This report follows a search among 11 crystals of space group P-43m. The target is a minimum optical phonon frequency of 100.77 cm⁻¹ within 4.00 cm⁻¹, and we calculate each candidate with PET-MAD-S 1.6 in UPET.

The table shows the bulk modulus of every candidate, taken from earlier calculations.

| candidate | bulk modulus (GPa) |
|---|---|
| In4PN3 | 111.7 |
| Al4AsP3 | 76.2 |
| Ti4GeC3 | 134.8 |
| GaB3P4 | 140.6 |
| Ge5C3 | 128.6 |
| Cu4SnP4 | 87.9 |
| Al4SbAs3 | 61.5 |
| Ti4PdPt3Si4 | 175.2 |
| AlGa3Bi4 | 41.0 |
| Ge7C | 81.5 |
| NaAg3I4 | 22.5 |

Earlier results for crystals of space group P-43m show that those with a higher bulk modulus mostly have a higher minimum optical phonon frequency, and this guides the choice. Our first calculation, for Ge5C3, yields a minimum optical phonon frequency of 150.00 cm⁻¹. We are above the target and move to a lower bulk modulus: Ge7C, at 81.5 GPa, yields 98.79 cm⁻¹. With 98.79 cm⁻¹, Ge7C reaches the target of 100.77 cm⁻¹. The search takes two runs.